**Data for crystals that contain bismuth: locating a given band gap**

A band gap of 2.7 eV, to within 0.1 eV, is sought among 10 crystals that contain bismuth. Each candidate in turn is calculated with RPBE in GPAW 26.7.0. The geometries were taken from an earlier relaxation with PBE.

Each candidate is listed below together with its mean atomic mass, which is already known.

```
candidate,structure,mean atomic mass (u)
Ge2Bi2Te5,Cm,133
KSn2BiO6,Pmm2,58
LaAl2BiO6,P-3m1,50
K3BiSbCl9,P3m1,55
BiNO4,I4_1/amd,48
NiRuBi2,P-3m1,144
NbBiSe4,Cmmm,103
GaCu6Bi,P-6m2,82
KHf2BiO6,Pmm2,70
Hg3Bi2,P-3m1,204
```

Previous work on crystals that contain bismuth shows that a higher mean atomic mass usually goes with a smaller band gap. Within crystals that contain bismuth, this serves as a guide when choosing which candidate to calculate.

The search starts with KSn2BiO6, which gives 1.1 eV. The result is below the target, which points to a crystal with a lower mean atomic mass. BiNO4, whose mean atomic mass is 48 u, gives 2.6 eV. The search therefore ends here, after two runs, with this crystal as the answer.